So here's the problem: for HfMoO5 (Pmn2_1), what pressure gives a lattice parameter c of 13.2726 Å, to within 0.0070 Å? We'll work it out with PBE calculations in SIESTA 5.4.2. The set of possible runs is limited to 0, 2, 4 and 6 GPa.

Our first setting is 0 GPa, and it gives 13.3163 Å.

The current value is too high. It is known that pressure usually shortens the lattice parameters. Following that, the next setting is 4 GPa, with a result of 13.2226 Å.

Using a straight line through the two latest runs, we'd expect the target at about 1.9 GPa. We run the nearest setting, 2 GPa, and get 13.2704 Å.

This result is within the tolerance, which ends the search.